### Which of the crystals that contain niobium had the wanted formation energy

Which of 10 crystals that contain niobium had a formation energy of -1.150 eV/atom, within 0.020 eV/atom? The formation energy was calculated for one candidate at a time with PBE+D3(BJ) in GPAW 26.7.0.

The mean atomic mass was already known for every candidate, as the table below lists.

```
candidate    structure  mean atomic mass (u)
Nb2W2SeS7         P3m1                  71.4
ZrNbTeS3          P3m1                  68.0
Nb2W2Se3S5        P3m1                  79.2
Nb2WSnSe4S4       Pmm2                  77.7
NbSbO4          Pmn2_1                  46.4
HfNbMoS6          P3m1                  62.2
TaNbSeS3            Pm                  74.8
NbWMo2Se8         P3m1                  91.7
Nb2ReMoS8         Pmm2                  60.4
Nb3WTeSe7         P3m1                  95.2
```

The choice of candidates drew on a pattern seen earlier in crystals that contain niobium: where the mean atomic mass was higher, the formation energy was mostly higher as well. The calculation for Nb3WTeSe7, the first candidate, gave -0.710 eV/atom. Since the value was above the target, Nb2W2Se3S5 was tried next, with a lower mean atomic mass of 79.2 u. The result was -0.918 eV/atom. A linear estimate from the last two results pointed to a mean atomic mass of roughly 61.4 u. The closest candidate left was HfNbMoS6 (62.2 u), which gave -1.145 eV/atom. This was the crystal in question, since its value lay within the tolerance of the target.